Using PET-MAD-S 1.6 in UPET, candidates from 14 crystals of space group P-4m2 are calculated one after the other until one has a maximum zone-centre phonon frequency without LO shift within 20.00 cm⁻¹ of 575.11 cm⁻¹. The table below collects the bulk modulus of each candidate, known from previous calculations.

| candidate | bulk modulus (GPa) |
|---|---|
| Pb3C | 42.05 |
| GaAlP2 | 79.47 |
| Al3Ga3Cu2 | 88.63 |
| ScInN2 | 135.32 |
| AlInBi2 | 41.09 |
| MoSiC2 | 192.35 |
| MgCu2Se2 | 64.86 |
| GaInP2 | 71.48 |
| Al2SbP | 62.83 |
| Ba2Hf2H3N3 | 105.10 |
| Ca3Hf3Ge2C2 | 93.60 |
| RbYCdN2 | 41.52 |
| GaInSb2 | 44.17 |
| HfSiC2 | 170.35 |

Earlier results for crystals of space group P-4m2 show that those with a higher bulk modulus mostly have a higher maximum zone-centre phonon frequency without LO shift. This guides the choice among the candidates.

1. For HfSiC2, the first candidate, the calculated maximum zone-centre phonon frequency without LO shift is 749.03 cm⁻¹.
2. With the value too high, ScInN2 comes next for its lower bulk modulus of 135.32 GPa, and it gives 584.89 cm⁻¹.

Found it. This crystal meets the tolerance after two runs.